**Pressure needed for a given lattice parameter a in NbC (rock salt)**

We look for the pressure that brings the lattice parameter a of NbC (rock salt) to 4.4548 Å, within 0.0010 Å, using r2SCAN calculations in the unnamed plane-wave code. Only the settings 0, 1.5, 3 and 6 GPa are available for runs.

The search starts at 0 GPa, which gives 4.4818 Å. 1.5 GPa is chosen next, because the value is too high and pressure usually shortens the lattice parameters. It gives 4.4747 Å. Drawing a straight line through the last two results puts the target near 5.7 GPa. The run at 6 GPa, the nearest setting, gives 4.4542 Å. That is within the tolerance. The search stops here, after three runs.